Finding the strain along [0001] under uniaxial stress that gives Ga4AsPN2 (P3m1) the wanted volume per atom

At which strain along [0001] under uniaxial stress does the volume per atom of Ga4AsPN2 (P3m1) come to 15.96 Å³, within 0.01 Å³? We answer this with LDA calculations in SIESTA 5.4.2. The settings we can compute are limited to 0, +0.75, +1.5 and +2.25 %.

The starting point is 0 %, with a result of 15.78 Å³.

With the value too low at this point, the physics helps: stretching a crystal usually gives it more volume. Following that, the next setting is +0.75 %, which gave 15.84 Å³.

The linear estimate from the last two runs is about +2.25 %. The nearest setting we can use is +2.25 %, and it gives 15.96 Å³.

This is close enough to the target of 15.96 Å³, and the search ends after three runs.